Here we have 8 sheets that contain selenium. We want one whose ionisation energy is 5.1 eV, give or take 0.1 eV. The runs use PBEsol+D3(BJ) in SIESTA 5.4.2, one candidate at a time.

For each candidate, earlier calculations provide the mean nearest-neighbour distance. The following table collects them.

```
candidate	form	mean nearest-neighbour distance (Å)
GaSe	parallel, Se over Se	2.45
SiGeSn2Se8	single layer	2.56
BiSbTe2Se	single layer	2.99
SiGeSn2Se6S2	single layer	2.50
SnSe2	single layer	2.72
SiGeSn2Se4S4	single layer	2.46
SiGeSn2Se2S6	single layer	2.43
Bi2Se3	3 layers	2.90
```

The mean nearest-neighbour distance helps us here. In earlier results for sheets that contain selenium, crystals with a larger mean nearest-neighbour distance mostly had a lower ionisation energy. Our first choice is SiGeSn2Se6S2. The calculated ionisation energy is 5.8 eV. Too high. We need a larger mean nearest-neighbour distance, so we take BiSbTe2Se (2.99 Å). It gives 5.1 eV. The result is close enough to 5.1 eV, and the search stops here.